Searching crystals of space group Pmn2_1 for a given maximum zone-centre phonon frequency without LO shift

Which of the 12 crystals of space group Pmn2_1 has a maximum zone-centre phonon frequency without LO shift of 664 cm⁻¹, give or take 20 cm⁻¹? I checked one candidate at a time with PET-OMAD-S calculations in UPET 0.3.1. Earlier calculations already give the mean nearest-neighbour distance of every candidate, listed below.

| candidate | mean nearest-neighbour distance (Å) |
|---|---|
| VSbTe4 | 2.78 |
| Pt2SiSn | 2.53 |
| FeSeS | 2.24 |
| CuAgAs2S2 | 2.30 |
| MgHf2CdO6 | 2.08 |
| NbWC | 2.13 |
| VWC | 2.03 |
| Al2PN | 2.02 |
| AuRhGe2 | 2.48 |
| IrSbS | 2.45 |
| FeSbAs | 2.41 |
| InPd2Bi | 2.76 |

To choose, I relied on what earlier results show for crystals of space group Pmn2_1: where the mean nearest-neighbour distance is larger, the maximum zone-centre phonon frequency without LO shift is mostly lower. The first candidate was IrSbS, and its maximum zone-centre phonon frequency without LO shift came out as 355 cm⁻¹. With the result too low, VWC came next because of its smaller mean nearest-neighbour distance (2.03 Å). It gave 720 cm⁻¹. The last two results, joined by a straight line, point to a mean nearest-neighbour distance of about 2.09 Å. Among those left, MgHf2CdO6 is closest with 2.08 Å. Its result was 756 cm⁻¹. Against the rule of thumb, MgHf2CdO6 took the result further from the target, which shows that the mean nearest-neighbour distance isn't all that matters. To bring the value down, I chose FeSeS, with a larger mean nearest-neighbour distance of 2.24 Å, and it gave 399 cm⁻¹. Drawing a straight line through the last two points suggests a mean nearest-neighbour distance of roughly 2.12 Å. The closest remaining candidate is NbWC, at 2.13 Å, which gave 673 cm⁻¹. This one fits, and the search ended after five runs.